### Ge (diamond): finding the share of Ge replaced by C that gives the wanted mean nearest-neighbour distance

For Ge (diamond), which share of Ge replaced by C gives a mean nearest-neighbour distance of 2.14 Å? A result within 0.05 Å counts. We find out with MACE-MPA-0 in MACE. Keep the available settings in mind. They are 0, 25, 50, 75 and 100 %, and nothing in between.

Our first setting is 0 %. It gives 2.48 Å. Since the first setting was at the end of the list and gave a value that is too high, the remaining settings all lie on one side. We take 50 %. The result is 2.00 Å. A straight line through the last two runs reaches the target at about 35 %. The nearest available setting is 25 %. It gives 2.14 Å. This is close enough to the target of 2.14 Å, and we stop after three runs.